Calculations with r2SCAN, carried out in VASP, are used to find the biaxial strain in the (110) plane that brings the mean nearest-neighbour distance of CsRb2ScF6 (I4/m) to 2.257 Å, within 0.002 Å. Calculations are available only at the following settings: -2.4, -1.2, 0, +1.2 and +2.4 %.

A first calculation at −2.4 % returns 2.245 Å. So far the result is too low, and stretching a crystal usually moves its atoms apart. The search therefore moves to 0 %, which gives 2.273 Å. On a straight line through the previous two results the target falls at about −1.4 %. Running at −1.2 %, the nearest setting, gives 2.258 Å. That result meets the target of 2.257 Å within the tolerance, so no further runs are needed.